Work function across films that contain phosphorus: a targeted search

With LDA in VASP, 13 films that contain phosphorus are calculated one at a time until a work function within 0.04 eV of 4.80 eV is found.

The candidates and their mean nearest-neighbour distance, as obtained in earlier calculations, are set out below.

```json
[
  {"candidate": "GaP(0001)", "crystal structure": "R-3m", "film": "18.9 Å", "mean nearest-neighbour distance (Å)": 2.29},
  {"candidate": "WP(100)", "crystal structure": "Pnma", "film": "8.5 Å", "mean nearest-neighbour distance (Å)": 2.43},
  {"candidate": "ZnSnP2(110)", "crystal structure": "I-42d", "film": "5.9 Å", "mean nearest-neighbour distance (Å)": 2.36},
  {"candidate": "Nb2AsP(010)", "crystal structure": "Imm2", "film": "8.4 Å", "mean nearest-neighbour distance (Å)": 2.50},
  {"candidate": "B3SbAsP(11-20)", "crystal structure": "P3m1", "film": "5.1 Å", "mean nearest-neighbour distance (Å)": 1.99},
  {"candidate": "Ga2SbP(11-20)", "crystal structure": "R3m", "film": "6.1 Å", "mean nearest-neighbour distance (Å)": 2.40},
  {"candidate": "WP2(010)", "crystal structure": "Cmc2_1", "film": "5.5 Å", "mean nearest-neighbour distance (Å)": 2.29},
  {"candidate": "GaBP2(11-20)", "crystal structure": "R3m", "film": "5.2 Å", "mean nearest-neighbour distance (Å)": 1.99},
  {"candidate": "B2PN(11-20)", "crystal structure": "R3m", "film": "4.3 Å", "mean nearest-neighbour distance (Å)": 1.60},
  {"candidate": "In3SbP2(010)", "crystal structure": "–", "film": "9 Å, P at the surface", "mean nearest-neighbour distance (Å)": 2.83},
  {"candidate": "W3Mo3Ge4P2(10-10)", "crystal structure": "–", "film": "8 Å, P at the surface", "mean nearest-neighbour distance (Å)": 2.47},
  {"candidate": "PdPTe(010)", "crystal structure": "Cm", "film": "7.3 Å", "mean nearest-neighbour distance (Å)": 2.37},
  {"candidate": "Os2P2NCl(010)", "crystal structure": "Pc", "film": "11.2 Å", "mean nearest-neighbour distance (Å)": 2.05}
]
```

Earlier results for films that contain phosphorus show that those with a larger mean nearest-neighbour distance mostly have a smaller work function. This guides the choice of candidates. The first candidate is Os2P2NCl(010), and its work function comes out at 5.40 eV. Too high. Moving to a larger mean nearest-neighbour distance, the search takes Nb2AsP(010), whose mean nearest-neighbour distance is 2.50 Å, and obtains 4.81 eV. That identifies the crystal in question, and the search stops here.